**The lattice parameter c of Ti2Sn (P6_3/mmc) as a function of share of Sn replaced by In: work so far**

For Ti2Sn (P6_3/mmc), the task is to tune the share of Sn replaced by In until the lattice parameter c is 5.5708 Å, within 0.0010 Å. Each setting is calculated with PBEsol in Quantum ESPRESSO. The calculations can be done at 0, 8.33, 16.67 and 25 % and at no other settings.

At 0 %, the starting point, the result is 5.5660 Å.

The first run already used the setting at the end of the range, and its value came out too low. Only settings on one side remain, so the next run used 8.33 %, which gave 5.5664 Å.

Since the last step did not go far enough, the next setting is 16.67 %, further in the same direction, with a result of 5.5735 Å.

The target of 5.5708 Å lies between the results for 8.33 % and 16.67 %, which are neighbouring settings, but neither result falls within the tolerance. The closest is 16.67 %, at 5.5735 Å. A straight line between the two results reaches the target at about 13.5 %.

All runs mentioned above appear in the table below, in the same order in which they were made.

| share replaced (%) | c (Å) |
|---|---|
| 0 | 5.5660 |
| 8.33 | 5.5664 |
| 16.67 | 5.5735 |